**Target density of ZrTaW2Si8 (C222): scan over strain along [100] under uniaxial stress**

We searched for the strain along [100] under uniaxial stress that brought the density of ZrTaW2Si8 (C222) to 8.35 g/cm³, within 0.01 g/cm³, using PET-OMat-S calculations in UPET 0.3.1. The available settings were -3, -2, -1 and 0 %, and no runs were made at other values.

We started at 0 %, which gave 8.21 g/cm³. So far the value had been too low. It is established that stretching a crystal usually lowers its density, so -2 % was chosen for the next run, and it gave 8.30 g/cm³. A linear estimate from the last two runs put the target at about -3.1 %, so we ran at -3 %, the closest setting available. It gave 8.35 g/cm³. This was within the tolerance, and the search ended there.

For reference, the runs described above are given below in the order in which they were performed.

<table>
<tr><th>strain (%)</th><th>density (g/cm³)</th></tr>
<tr><td>0</td><td>8.21</td></tr>
<tr><td>-2</td><td>8.30</td></tr>
<tr><td>-3</td><td>8.35</td></tr>
</table>